Among 12 films with (110) faces that contain fluorine, I looked for one with an ionisation energy of 7.429 eV, give or take 0.100 eV. Each candidate was calculated separately with PBEsol in Quantum ESPRESSO.

These are the mean nearest-neighbour distance values from earlier calculations, one per candidate:

```json
[
  {"candidate": "CsF(110)", "crystal structure": "rock salt", "film": "12.6 Å", "mean nearest-neighbour distance (Å)": 2.8398},
  {"candidate": "LiVF4(110)", "crystal structure": "I4_1/a", "film": "6.9 Å", "mean nearest-neighbour distance (Å)": 1.9198},
  {"candidate": "CsKSiF6(110)", "crystal structure": "F-43m", "film": "9.1 Å", "mean nearest-neighbour distance (Å)": 1.9636},
  {"candidate": "SrF2(110)", "crystal structure": "fluorite", "film": "10.2 Å", "mean nearest-neighbour distance (Å)": 2.4351},
  {"candidate": "CsRbNiF6(110)", "crystal structure": "F-43m", "film": "6.1 Å", "mean nearest-neighbour distance (Å)": 2.0335},
  {"candidate": "Li3Al3Br2F10(110)", "crystal structure": "–", "film": "9 Å, Br at the surface", "mean nearest-neighbour distance (Å)": 1.7903},
  {"candidate": "Li3Al3Cl2F10(110)", "crystal structure": "–", "film": "9 Å, Cl at the surface", "mean nearest-neighbour distance (Å)": 1.7721},
  {"candidate": "BaZnF4(110)", "crystal structure": "Cmc2_1", "film": "8.0 Å", "mean nearest-neighbour distance (Å)": 2.0754},
  {"candidate": "Cu5Cl3F2(110)", "crystal structure": "–", "film": "9 Å, F at the surface", "mean nearest-neighbour distance (Å)": 2.0979},
  {"candidate": "RbNaF2(110)", "crystal structure": "P4/mmm", "film": "10.6 Å", "mean nearest-neighbour distance (Å)": 2.4586},
  {"candidate": "K2SiF6(110)", "crystal structure": "Fm-3m", "film": "8.6 Å", "mean nearest-neighbour distance (Å)": 1.9397},
  {"candidate": "Cs2InAgF6(110)", "crystal structure": "Fm-3m", "film": "12.7 Å", "mean nearest-neighbour distance (Å)": 2.2976}
]
```

What helps here is that, in earlier results for films with (110) faces that contain fluorine, a larger mean nearest-neighbour distance has mostly come with a lower ionisation energy. So the mean nearest-neighbour distance can guide which one to check. First up: CsKSiF6(110), with an ionisation energy of 8.001 eV. Since the result is above the target, I picked a crystal with a larger mean nearest-neighbour distance, Cu5Cl3F2(110) with 2.0979 Å, and got 4.833 eV. A straight line through the last two results puts the target at a mean nearest-neighbour distance of about 1.9878 Å. Of the candidates left, CsRbNiF6(110) is closest (2.0335 Å), and it gives 7.429 eV. This crystal fits 7.429 eV, which means the search is over after three runs.